**Finding the biaxial strain in the (0001) plane that gives WMoSe4 (P-6m2) a chosen volume per atom**

Using GFN1-xTB in tblite, we look for the biaxial strain in the (0001) plane at which WMoSe4 (P-6m2) reaches a volume per atom of 19.87 Å³, allowing a deviation of 0.04 Å³. It is worth keeping in mind that the runs are limited to a fixed set of settings, namely 0, +0.75, +1.5 and +2.25 %.

At +0.75 %, the starting point, the result is 19.60 Å³.

Our current result is too low. We know from physics that stretching a crystal usually gives it more volume. This points to +1.5 % as the next setting, and the calculation gives 19.86 Å³. The result therefore meets the target of 19.87 Å³ within the tolerance, and we end the search.